I am searching 9 films with (010) faces for an ionisation energy of 6.47 eV, within 0.20 eV, calculating one candidate at a time with HSEsol in VASP 6.6.1. The structures are not relaxed at this level. I took them from an HSE06 relaxation done beforehand. Listing the band gap of each candidate, taken from calculations done before:

<table>
<tr><th>candidate</th><th>crystal structure</th><th>film</th><th>band gap (eV)</th></tr>
<tr><td>Mg6Se5S(010)</td><td>C2/m</td><td>17.2 Å</td><td>1.992</td></tr>
<tr><td>KTlO(010)</td><td>C2/m</td><td>5.4 Å</td><td>1.496</td></tr>
<tr><td>Sr2MgSb2(010)</td><td>Cmc2_1</td><td>8.8 Å</td><td>1.327</td></tr>
<tr><td>Al4GaAsP4(010)</td><td>Cm</td><td>3.9 Å</td><td>2.821</td></tr>
<tr><td>Ga2O3(010)</td><td>Pbcn</td><td>5.0 Å</td><td>2.865</td></tr>
<tr><td>NbAlO4(010)</td><td>P2_12_12</td><td>9.9 Å</td><td>3.905</td></tr>
<tr><td>CaAl2O4(010)</td><td>P2_1/m</td><td>7.5 Å</td><td>5.371</td></tr>
<tr><td>InAlN2(010)</td><td>Pna2_1</td><td>6.6 Å</td><td>2.403</td></tr>
<tr><td>Al4Sb2AsP(010)</td><td>Cm</td><td>10.4 Å</td><td>1.218</td></tr>
</table>

Among films with (010) faces, a larger band gap has mostly gone with a higher ionisation energy in earlier results, so I let that guide the choice.

For Mg6Se5S(010), the first candidate, the result is 5.54 eV. Below target. Next candidate: Al4GaAsP4(010), band gap 2.821 eV, which is larger. It gives 6.39 eV. Close enough to 6.47 eV. This is the one.